What we set out to find was the pressure that brought the isotopically pure lattice thermal conductivity at 300 K of LiF (rock salt) to 21.8 W/(m K) within 0.6 W/(m K), using PBEsol calculations in ABINIT 10.8.3. Only the settings 0, 3, 4.5 and 6 GPa are admissible for the calculations.

At 0 GPa, the starting point, the calculation gave 13.5 W/(m K). That first run, at the outermost setting, gave a value that was too low. Nothing lay past it, so we went the other way to 4.5 GPa, and the result was 21.5 W/(m K). This result was close enough to the target of 21.8 W/(m K), and the search ended after two runs.